Locating the biaxial strain in the (001) plane at which Al2CoNi (Cmcm) attains a given maximum atomic spin moment

A series of PBE calculations in VASP 6.6.1 was undertaken to establish the biaxial strain in the (001) plane at which the maximum atomic spin moment of Al2CoNi (Cmcm) lies within 0.009 μB of 0.401 μB. Runs are possible at -1, 0, +1 and +2 % and at no other settings.

The initial run was made at +1 % and produced 0.371 μB.

As the value is too low and the direction of the dependence is not yet known, a second run followed at 0 %, with the result 0.319 μB.

On a straight-line estimate through the last two results, the target lies at about +1.6 %. The next run was therefore made at +2 %, the nearest possible setting, and gave 0.400 μB.

The tolerance is met, and the search is accordingly closed.